## BN (zinc blende): setting the in-plane stress by adjusting the biaxial strain in the (001) plane

The aim was an in-plane stress of 8.1 GPa for BN (zinc blende), within 2.0 GPa, by adjusting the biaxial strain in the (001) plane. All runs were MACE-MPA-0 calculations in MACE. The set-up only allows runs at -2, -1, +1 and +2 %, so I can't check any intermediate values.

At −1 %, the starting point, the result was −7.5 GPa. Because more stretching needs more tensile stress, a value that is too low tells you which side of the range to search. I therefore went to +2 % and got 16.1 GPa.

Drawing a straight line through the last two results gives about +1.0 % for the target. The closest setting I could use was +1 %, and there the result was 7.9 GPa. That falls within the tolerance, so no further runs were needed.

For reference, here are all the runs described above, in the order I did them.

| strain (%) | in-plane stress (GPa) |
|---|---|
| −1 | −7.5 |
| 2 | 16.1 |
| 1 | 7.9 |